## Adjustment of thickness of a film with (110) faces for a prescribed mean nearest-neighbour distance of AlN (zinc blende)

Calculations with RPBE in SIESTA 5.4.2 were used to determine the thickness of a film with (110) faces at which the mean nearest-neighbour distance of AlN (zinc blende) reaches 1.874 Å, within 0.002 Å. No settings other than 4.7, 7.8, 10.9 and 14 Å were considered in the calculations.

A first run is made at 4.7 Å. It gives 1.843 Å. A value that was too low was obtained in the first run, which used one of the two extreme settings. The remaining candidates all lay on one side, and 7.8 Å was taken next. The result was 1.863 Å.

The last step was in the right direction but insufficient, so the search is continued at 14 Å, where 1.881 Å is obtained. Since the target falls between the results at 7.8 Å and 14 Å, the next run is made at 10.9 Å, between the two. It yields 1.874 Å. The target 1.874 Å is thereby reached within the tolerance, and no further runs were made.